# Tuning the density of AlGa4As4P (Imm2) by share of Ga replaced by In

Which share of Ga replaced by In gives AlGa4As4P (Imm2) a density of 4.94 g/cm³, within 0.02 g/cm³? Runs with r2SCAN in VASP 6.6.1 settle it. The search is limited to 0, 25, 50, 75 and 100 %, as runs at other settings are not possible.

A run at 0 % yields 4.75 g/cm³. Starting at the extreme setting left a value that is too low. Every remaining setting lies on one side. The next run uses 50 % and gives 4.95 g/cm³. The result lies within the tolerance, so no further run is needed.